The aim is to identify, among 14 crystals that contain selenium, one with a volume per atom of 32.00 Å³ within 0.40 Å³. The candidates are calculated one after the other with PET-OMat-S+D3(BJ) in UPET 0.3.1.

The mean atomic mass of each candidate is already known and is listed in the table below.

\begin{tabular}{lr}
\hline
candidate & mean atomic mass (u) \\
\hline
Bi5SbTe7Se2 (P3m1) & 147.85 \\
WMo2Te2Se2S2 (P3m1) & 94.78 \\
Zn3TeSe2 (I-4m2) & 80.28 \\
Ga2TeSe (P3m1) & 86.50 \\
Hg2TeSe (P-4m2) & 151.94 \\
SbAsTeSe2 (R3m) & 96.44 \\
GaSe (C2/m) & 74.35 \\
Li2Sc2Te3Se (R3m) & 70.70 \\
Ga4Te2SeS (Cm) & 80.64 \\
LaLuSe3 (Pnma) & 110.16 \\
KLiSe (P4/nmm) & 41.67 \\
BiSbSe2S (R3m) & 104.15 \\
YAlSe3 (Imma) & 70.56 \\
CdSe (zinc blende) & 95.69 \\
\hline
\end{tabular}

In earlier results for crystals that contain selenium, the volume per atom mostly rises with the mean atomic mass, a higher mean atomic mass going with a larger volume per atom. This trend guides the selection.

The calculation is first performed for CdSe, yielding a volume per atom of 28.70 Å³.

Since the value falls short of the target, a candidate with a higher mean atomic mass is chosen, namely LaLuSe3 (110.16 u). The calculation yields 26.58 Å³.

The result obtained for LaLuSe3 does not follow the expected trend and moves away from the target. Hence the mean atomic mass is not all that counts, and additional candidates are calculated. A crystal with a higher mean atomic mass is needed because the last value is too low. The choice falls on Hg2TeSe (mean atomic mass 151.94 u), which gives 32.31 Å³.

Since this value lies within the tolerance, the crystal is identified as the one that was sought, three runs having been made in all.